Selection among crystals that contain sodium by formation energy

Among 8 crystals that contain sodium, we seek one with a formation energy of -1.07 eV/atom within 0.04 eV/atom. The formation energy is calculated for one candidate at a time with PET-MAD-S 1.6+D3(BJ) in UPET 0.3.1. Previously calculated values of the volume per atom are available for all candidates and are reported in the table that follows.

| candidate | volume per atom (Å³) |
|---|---|
| Na3PS4 (I-42m) | 24.937 |
| Na3LiS4 (P-3m1) | 19.849 |
| NaPF4 (R-3m) | 11.758 |
| Na6BiSb (P-6m2) | 28.905 |
| Na4SeS (P4/mmm) | 23.670 |
| NaAgCl2 (P4/nmm) | 21.214 |
| Na8SeS3 (Pm-3m) | 22.988 |
| NaLiSb2F12 (R-3m) | 16.117 |

Within crystals that contain sodium, a larger volume per atom has mostly been found together with a higher formation energy in previous results, and this observation informs which candidate is examined next.

For the first candidate, Na8SeS3, the calculation yields -1.34 eV/atom. The result being too low, the search proceeds to Na3PS4, whose volume per atom of 24.937 Å³ is larger. It returns -1.06 eV/atom. Its result meets the target of -1.07 eV/atom, so this is the crystal that was looked for.